# Which of the crystals that contain lutetium has the wanted transverse speed of sound?

PBEsol calculations in VASP, done one candidate at a time, are used to find which of 14 crystals that contain lutetium has a transverse speed of sound within 0.1 km/s of 1.6 km/s. For each candidate, the volume per atom is available from earlier calculations:

```
candidate,structure,volume per atom (Å³)
KLuTe2,R-3m,33.261
LuY2B6,R-3m,11.532
LuIn2Ge,P4/mmm,21.582
LuPtSi,Pnma,17.410
LuYO3,C2/m,12.914
LuBi2BrO4,P4/mmm,16.715
LuZrHf2,Pmm2,22.856
LuY2ScO6,P-6m2,13.887
Lu2Si2O7,C2/m,12.314
LuHg,CsCl type,23.193
Lu2InN3,P-3m1,12.940
Lu2Zr2O7,Fd-3m,12.410
LuScNi2Sb2,R3m,19.028
LuGaO3,R3c,11.098
```

For crystals that contain lutetium, earlier results suggest that the transverse speed of sound is mostly lower where the volume per atom is larger. We use this as a guide. The first candidate is Lu2Si2O7, and its transverse speed of sound comes out as 3.2 km/s. This is too high, so we move to a crystal with a larger volume per atom: LuHg, with 23.193 Å³. It gives 1.6 km/s. That is within the tolerance, so the search ends with this crystal.